We look among 10 crystals that contain nitrogen for one with a shear modulus of 164.09 GPa, within 7.00 GPa. The candidates are calculated one after the other with vdW-DF-cx, using SIESTA.

Previous calculations provide the formation energy of each candidate, and the table below gathers them together.

| candidate | structure | formation energy (eV/atom) |
|---|---|---|
| Al2PN | R3m | -0.7821 |
| Sc2AlGaN4 | P4/mmm | -1.5673 |
| ZnGeN2 | R3m | -0.3372 |
| InB3N4 | P-43m | -0.5602 |
| HfWN2 | P-6m2 | -1.1942 |
| ScInN2 | R-3m | -1.2177 |
| Si3N4 | Fd-3m | -1.3044 |
| BN | wurtzite | -1.6046 |
| Sc2AlInN4 | P4/mmm | -1.4784 |
| HfMoN2 | P-6m2 | -1.2531 |

Among crystals that contain nitrogen, a higher formation energy has mostly gone together with a lower shear modulus in earlier results, and this is used to choose among the candidates. The search begins with Sc2AlInN4, for which the calculation gives 137.70 GPa. As the result lies below the target, the next choice is BN, with a lower formation energy of -1.6046 eV/atom. It gives 383.25 GPa. Assuming a straight line through the last two results gives an estimated formation energy of -1.4920 eV/atom. Of the candidates still open, Sc2AlGaN4, with -1.5673 eV/atom, is closest. It gives 158.04 GPa. This crystal is therefore the one we were looking for, and no further candidates need checking.